Target: an in-plane stress of 1.066 GPa (tolerance 0.200 GPa) for W4Se7S (Pm), adjusted through the biaxial strain in the (001) plane. Method: GFN1-xTB, tblite. Calculations are available only at -1, -0.5, +0.5 and +1 %.

The first run, at -0.5 %, gives -1.050 GPa. The value obtained so far is too low, and more stretching needs more tensile stress. The search therefore moved to +1 %, where the result is 1.991 GPa. A linear estimate based on the last two runs gives about +0.54 %. Of the available settings, +0.5 % is closest. It yields 1.022 GPa. This value lies within the tolerance of the target, and the search stops here.

All runs are summarized in the table below, in the sequence in which they were carried out.

| strain (%) | in-plane stress (GPa) |
|---|---|
| -0.5 | -1.050 |
| 1 | 1.991 |
| 0.5 | 1.022 |